The question is which of these 14 crystals that contain zinc has a band gap of 4.87 eV, within 0.10 eV. The band gap is calculated with HSE06@PBE in GPAW, one candidate at a time. The crystal structures were relaxed with PBE beforehand, and these calculations use those geometries.

The mean atomic mass is already known for every candidate and is listed below.

```
candidate           mean atomic mass (u)
K4ZnSbAs (R3m)                      59.8
MgZn3Te4 (Cm)                       91.4
Li2ZnCdP2 (R3m)                     42.3
Zn4TeSe3 (P-43m)                    78.3
ZnCd3Se4 (P-43m)                    89.8
CaZn2TeS2 (Imm2)                    60.4
Mg5ZnSe6 (Cmmm)                     55.1
HfZn2GeO6 (R3)                      47.8
Zn7HgS8 (Pm)                        57.2
MgZnSiO4 (Imma)                     26.0
MgZn3Te4 (P-43m)                    91.4
ZnCd2Te3 (I-4m2)                   112.2
Mg3Zn2O5 (Immm)                     28.4
BaSrZn2N2F2 (P4mm)                  52.7
```

In earlier results for crystals that contain zinc, the mean atomic mass and the band gap mostly move in opposite directions. A higher mean atomic mass therefore points to a smaller band gap, and that guides the choice. The first candidate is Li2ZnCdP2, with a band gap of 1.62 eV. Since the value falls short, a candidate with a lower mean atomic mass comes next. That is MgZnSiO4 (26.0 u), which gives 4.89 eV. The search ends with MgZnSiO4, whose value of 4.89 eV is within tolerance. It took two runs.